Of 10 crystals that contain aluminium, the one whose elastic constant C13 equals 99.2 GPa to within 4.0 GPa is to be identified. Calculations are done singly, with SevenNet-l3i5+D3(BJ) using SevenNet 0.13.0.

Earlier calculations provide the formation energy for every candidate, as given in the following table.

```
candidate,structure,formation energy (eV/atom)
Al4Se3S,P3m1,-0.7172
RbHf2AlS6,P4/mmm,-1.3417
Al2In3As3P2,R3m,-0.2897
Al2CS,R3m,-0.5141
ScAlGa2O6,R3,-2.5965
ScAl5N6,R3,-1.5558
Mg2AlGa3O8,R-3m,-2.4194
AlInCdO4,R3m,-1.9377
Zn2AlAgO4,I-42m,-1.6297
Sc2AlInO6,P-6m2,-2.8786
```

Earlier results for crystals that contain aluminium show that those with a higher formation energy mostly have a lower elastic constant C13. This trend guides the choice of candidates here.

Starting with RbHf2AlS6, the result was 25.8 GPa.

The value lies below the target. The next calculation was for ScAlGa2O6, which has a lower formation energy (−2.5965 eV/atom), and the result was 117.2 GPa.

Drawing a straight line through the previous two results pointed to a formation energy of about −2.3494 eV/atom. Among those left, Mg2AlGa3O8 (−2.4194 eV/atom) was closest. Its result was 98.5 GPa.

The result matches the target of 99.2 GPa, so this is the crystal that was looked for. The search took three runs.